The runs below search for the biaxial strain in the (001) plane that gives ZrTi5N4O6 (Cm) a strain normal to the plane of −0.638 %, allowing 0.060 % either way. They were done with PBE in GPAW 26.7.0. Within this data set, results can only be looked up at -1, -0.5, +0.5 and +1 %.

Starting at −0.5 %, the calculation gives 0.328 %. So far the value is too high. It is known that a crystal that is stretched in a plane usually gets thinner across it. This points to +1 % as the next setting, and the run there gives −0.614 %. Since this falls within the tolerance, the search is complete.